Screening films with (11-20) faces for a target ionisation energy

Target: an ionisation energy of 4.982 eV, within 0.040 eV, among 10 films with (11-20) faces. Calculations run one candidate at a time, with PBEsol in VASP 6.6.1.

Known band gap of the candidates, taken from earlier calculations:

| candidate | crystal structure | film | band gap (eV) |
|---|---|---|---|
| GaBSb2(11-20) | R3m | 4.0 Å | 0.878 |
| AlGaBSb3(11-20) | P3m1 | 4.1 Å | 1.211 |
| CdTe(11-20) | wurtzite | 4.6 Å | 2.283 |
| MnHgTeSe(11-20) | P3m1 | 4.4 Å | 0.574 |
| NaLiCl2(11-20) | R-3m | 11.3 Å | 4.755 |
| CdHg4Te5(11-20) | R3m | 6.9 Å | 0.857 |
| MgZnSeS(11-20) | R3m | 10.0 Å | 2.279 |
| K4ZnAsP(11-20) | R3m | 14.1 Å | 0.477 |
| In5As2P3(11-20) | R3m | 8.4 Å | 1.095 |
| InAlN2(11-20) | R3m | 4.9 Å | 0.520 |

Among films with (11-20) faces, a larger band gap has mostly gone with a higher ionisation energy in earlier results, so that guides which candidate to try. First candidate: In5As2P3(11-20), with an ionisation energy of 5.097 eV. Since the value is too high, GaBSb2(11-20) is tried next for its smaller band gap of 0.878 eV. It gives 5.037 eV. The value lies above the target. A smaller band gap is called for, and CdHg4Te5(11-20), at 0.857 eV, gives 4.960 eV. Close enough to 4.982 eV, so this crystal is the one looked for.